## Matching a target mean nearest-neighbour distance within crystals that contain oxygen

Which of 13 crystals that contain oxygen has a mean nearest-neighbour distance of 1.97 Å, within 0.02 Å? The mean nearest-neighbour distance is calculated with PET-OMat-S in UPET, one candidate at a time. For all candidates the mean atomic mass is known in advance:

```
candidate       structure  mean atomic mass (u)
MgMnO2                 Cm                    28
Sr2ZrO4            I4/mmm                    47
Ba2TaAlO6           Fm-3m                    58
BaHfTi2O6          P4/mmm                    51
HfSi2GeO8            P3m1                    36
Ca2ZrPbO6          P4/mmm                    47
KGdMo2O6           P4/mmm                    48
HfNb2O6          P4_2/mnm                    51
NaLiZr4O8           F-43m                    37
Na2SeO3              P321                    29
Li2Al2SiGe3O12         P1                    25
MgFe4NiO8             R3m                    31
GdB3O6               C2/c                    29
```

The choice is guided by a trend seen in earlier results for crystals that contain oxygen: where the mean atomic mass is higher, the mean nearest-neighbour distance is mostly larger. The calculation for GdB3O6, the first candidate, gives a mean nearest-neighbour distance of 1.48 Å. The last value is too low. Choosing a higher mean atomic mass leads to HfNb2O6, with a mean atomic mass of 51 u, which gives 2.04 Å. From a linear estimate, the target corresponds to a mean atomic mass of roughly 48 u. We therefore calculate KGdMo2O6, whose mean atomic mass of 48 u is nearest to this, and obtain 2.17 Å. With KGdMo2O6, the value went in the wrong direction. The mean atomic mass evidently does not decide the result on its own, and the search goes on. A candidate with a lower mean atomic mass should bring the value down. The next one is NaLiZr4O8, whose mean atomic mass is 37 u, and it gives 2.17 Å. A candidate with a lower mean atomic mass should bring the value down. The next one is MgFe4NiO8, whose mean atomic mass is 31 u, and it gives 1.98 Å. The search ends here after five runs: this crystal meets the target.